At which biaxial strain in the (001) plane does the minimum direct gap of Cd4TeSeS2 (Cm) reach 0.833 eV, within 0.006 eV? Calculations with r2SCAN in GPAW answer this. The possible settings are -3, -2, -1 and 0 %. Values between them were not calculated.

The first run is made at 0 %. The result is 0.871 eV.

A result that is too high at an extreme setting leaves settings on one side only. The search therefore continued with -2 %. This run gave 0.794 eV.

The last two runs define a straight line. It meets the target at about -1.0 %. The next run is at -1 %, the nearest setting. The result is 0.836 eV.

This is within the tolerance, and the search ended.